The target is a density of 10.076 g/cm³ for Lu8Te (P-62m), with a tolerance of 0.008 g/cm³. The setting varied is the strain along [11-20] under uniaxial stress. Each run uses r2SCAN in the unnamed code. Runs were possible only at the settings -3, -2, -1 and 0 %.

The first run, at 0 %, gives 9.911 g/cm³. The value obtained so far is too low. Since stretching a crystal usually lowers its density, the search moves to -2 %. This run gives 10.018 g/cm³. A linear estimate from the last two points puts the target near -3.1 %. We run at -3 %, the closest setting available. The result is 10.075 g/cm³. This value meets the target of 10.076 g/cm³ within the tolerance. The search is complete.